Which biaxial strain in the (001) plane gives Na2CoSnO4 (C2/m) a density of 4.91 g/cm³, within 0.01 g/cm³? We answer this with PET-OMat-S calculations in UPET. Here the calculation accepts only a few settings, namely -2, -1, 0, +1 and +2 %.

We begin at 0 %, which gives 5.05 g/cm³. The last value is too high, and stretching a crystal usually lowers its density. So we step to +1 %, where the calculation returns 4.98 g/cm³. The last two runs, joined by a straight line, put the target at about +2.0 %. We take +2 % as the nearest setting and find 4.91 g/cm³. This is within the tolerance, so the search stops here.